## Screening crystals that contain scandium for a wanted effective electron mass

Search over 13 crystals that contain scandium for an effective electron mass of 0.629 mₑ within 0.040 mₑ. Method: PBE in Quantum ESPRESSO, one candidate per run.

The table lists the band gap of every candidate, as known from earlier calculations.

| candidate | structure | band gap (eV) |
|---|---|---|
| ScGaInN3 | P2_1/m | 1.5 |
| Sc2O3 | R-3c | 4.2 |
| Y2Sc2InN5 | R3m | 0.6 |
| YSc2Al2N5 | Immm | 0.6 |
| LaScBi2O6 | R3 | 3.0 |
| YSc4B2N7 | Cm | 0.8 |
| Y2ScAlN4 | R3m | 0.3 |
| LaSc2AlN4 | P2/m | 0.4 |
| ScGaCu2O4 | P-31m | 1.4 |
| YSc3Al2N6 | Cm | 0.6 |
| Sc2CdO4 | spinel | 2.8 |
| YSc2Al2N5 | Cm | 0.6 |
| Mg2ScNbO6 | P4/mmm | 1.0 |

The choice is guided by earlier results for crystals that contain scandium: a larger band gap mostly means a larger effective electron mass.

The first candidate is Y2ScAlN4, with an effective electron mass of 0.256 mₑ.

Below the target, so a larger band gap is needed: ScGaCu2O4, at 1.4 eV, gives 0.609 mₑ.

This is the crystal sought. The search took two runs.